Candidates are taken from 10 crystals of space group R-3m and calculated one by one with the unnamed plane-wave code at the r2SCAN+D3(BJ) level, until one has a formation energy within 0.100 eV/atom of -1.041 eV/atom.

Known values of mean atomic mass for all candidates:

```
candidate  mean atomic mass (u)
MgSc2Se4                     61
Bi2TeSe2                    141
Bi2TeS2                     122
Hf3TiTe8                    134
Zr3TiTe8                    112
CuIr                        128
KYS2                         48
Bi8Se9                      140
ScAgO2                       46
Sn6SbAs3                    106
```

For crystals of space group R-3m, earlier results indicate that the formation energy is mostly higher where the mean atomic mass is higher. Candidates are selected accordingly.

1. Candidate 1: ScAgO2, result -2.524 eV/atom.
2. Since the value is below the target, Zr3TiTe8 is chosen for its higher mean atomic mass (112 u). Result: -0.977 eV/atom.

Search complete: this crystal meets -1.041 eV/atom.